The question here is at which strain along [010] under uniaxial stress the band gap of Ge4Se3S (Pm) reaches 1.314 eV, within 0.009 eV. I answered it with mBJ calculations in VASP 6.6.1. Before these calculations, all structures were relaxed with r2SCAN+rVV10. Results can be computed for -2, -1, 0, +1 and +2 %, but not for any other setting.

The first calculation is at 0 %. The result is 1.287 eV. The result is below the target. With only one run, the direction is not yet known. A second run at −1 % gives 1.239 eV. A straight line through the last two runs reaches the target at about +0.6 %. The nearest available setting is +1 %. It gives 1.334 eV. Between 0 % and +1 % there is no further setting. The target of 1.314 eV lies between their two results. Still, both are outside the tolerance. Of the two, +1 % comes closest with 1.334 eV. A linear estimate gives about +0.6 % for the target.